Finding a crystal with a given Debye temperature among crystals of space group P3m1 that contain phosphorus

For 11 crystals of space group P3m1 that contain phosphorus, the aim was to find one with a Debye temperature of 325.63 K, within 9.00 K. The Debye temperature was obtained one candidate at a time, with SevenNet-0 in SevenNet 0.13.0.

From earlier calculations, the following values of volume per atom are available for the candidates:

| candidate | volume per atom (Å³) |
|---|---|
| In2SbP | 31.41 |
| AlIn2AsP2 | 25.38 |
| Al4SbAs2P | 24.26 |
| AlBPN | 11.61 |
| AlGa3In2P6 | 22.59 |
| Al2Ga3InP6 | 21.70 |
| AlInAsP | 24.81 |
| Al3P2N | 17.03 |
| Zr4Hf2P5C | 17.39 |
| Al4SbPN2 | 15.88 |
| AlGaInP3 | 22.61 |

Earlier results for crystals of space group P3m1 that contain phosphorus show that those with a larger volume per atom mostly have a lower Debye temperature, and this was used to guide the choice of candidates.

For AlBPN, the first candidate, the Debye temperature came out as 555.31 K. The result exceeded the target, and AlGaInP3, whose volume per atom was 22.61 Å³, was chosen for its larger volume per atom. It gave 329.72 K. The tolerance is met, so this is the crystal that was being looked for.